The question here is which of 10 crystals of three elements has a maximum atomic spin moment of 1.471 μB, within 0.090 μB. We calculate the maximum atomic spin moment one candidate at a time, with r2SCAN+D3(BJ) in the unnamed code. The table below lists the volume per atom of each candidate, taken from earlier calculations.

```
candidate         volume per atom (Å³)
YV3O6 (R3)                       10.73
VSnS4 (C2/m)                     20.52
V3GeS8 (Immm)                    18.24
Nd2Hf2O7 (Fd-3m)                 13.58
VMoO5 (P4/n)                     12.84
V3ReS8 (Pmm2)                    17.25
TiReS4 (P-6m2)                   18.33
VClO (Pmmn)                      16.32
Sm2Hf2O7 (Fd-3m)                 13.35
Nb3ReSe8 (Cm)                    21.48
```

Earlier results for crystals of three elements show that those with a larger volume per atom mostly have a smaller maximum atomic spin moment. This guides which candidate to try next. Our first calculation is for V3ReS8, with a result of 0.866 μB. The result is below the target. Next is VClO, whose volume per atom is smaller at 16.32 Å³, and it comes out at 1.524 μB. This is the crystal we were looking for, and the search ends here.